### Biaxial strain in the (001) plane as a handle on the minimum optical phonon frequency of CuAu (P4/mmm)

The question is at which biaxial strain in the (001) plane the minimum optical phonon frequency of CuAu (P4/mmm) reaches 139.8 cm⁻¹, within 0.4 cm⁻¹. I answered it with PBEsol calculations in VASP 6.6.1. The calculations can only be done at -1, -0.5, 0, +0.5 and +1 %. Any answer has to come from that set.

Starting at 0 %, the result is 141.9 cm⁻¹. That's too high, and from one run there's no telling which way to go, so the second run is at -1 %. It gives 138.0 cm⁻¹. A straight-line fit to the last two runs points to about -0.54 %. The nearest setting is -0.5 %, with a result of 139.9 cm⁻¹. That sits within the tolerance of the target, so no further runs are needed. Total: three runs.